Which of 12 crystals of four elements has an effective hole mass of 0.523 mₑ, within 0.100 mₑ? To answer this, we calculate the effective hole mass of one candidate after another with TPSS in VASP. The geometries were not optimized anew: they had been relaxed beforehand with PBEsol.

Earlier work has established the band gap of all candidates. The values are as follows.

```
candidate	band gap (eV)
Lu2TaNbO8 (P2)	3.6
Si5GeSn3C9 (P31m)	0.7
Ca2TiGeN4 (I-4)	3.0
Sr2VAlO6 (Fm-3m)	1.3
Cd10Te8SeS (Pm)	0.6
TaNbBi2O8 (Pm)	2.1
ZrHfPb2O6 (I4mm)	2.2
Na4MgCdCl8 (P2/m)	4.4
BaV2Ni2O8 (R-3)	1.4
BaNi2P2O8 (R-3)	2.2
ScAl2InO6 (R3)	3.6
Mg2SiSnN4 (I-4)	2.1
```

Among crystals of four elements, a larger band gap has mostly gone together with a larger effective hole mass in earlier results. We use this tendency to choose among the candidates.

The first calculation, for BaNi2P2O8, yields an effective hole mass of 5.241 mₑ.

Too high a value calls for a smaller band gap. The next candidate is Cd10Te8SeS, at 0.6 eV, and it yields 0.190 mₑ.

Joining the last two results by a straight line, we expect the target at a band gap of roughly 0.7 eV. Among the candidates left, Si5GeSn3C9 (0.7 eV) is nearest, and its result is 0.465 mₑ.

The result matches the target of 0.523 mₑ within the tolerance, so this is the crystal we were looking for.